### Search over strain along [001] under uniaxial stress for a target density in HfCo2Si2 (I4/mmm)

Goal: a density of 8.974 g/cm³ (within 0.005 g/cm³) for HfCo2Si2 (I4/mmm), reached by changing the strain along [001] under uniaxial stress. Calculations were done with PBEsol in VASP. Only the settings 0, +0.8, +1.6 and +2.4 % were available for the runs.

A first run was made at +0.8 % and gave 9.005 g/cm³. Because stretching a crystal usually lowers its density and the last result was too high, the next setting followed directly: +1.6 %. Its run gave 8.973 g/cm³. With that, the target was met and the search was closed. An interpolation between the runs gave about +1.575 % as the setting for exactly 8.974 g/cm³.